### NiGe (Pnma): choice of biaxial strain in the (010) plane for a target density

For NiGe (Pnma), the biaxial strain in the (010) plane is varied until the density comes within 0.01 g/cm³ of 8.00 g/cm³. All runs use PBE in the unnamed code. Calculations can be run at -3, -2, -1 and 0 % and at no other settings.

The search starts at 0 %. The result there is 7.94 g/cm³.

So far the result is too low. Since stretching a crystal usually lowers its density, the search moves to −1 %. The value there is 8.00 g/cm³.

This is within the tolerance of the target. The search ends.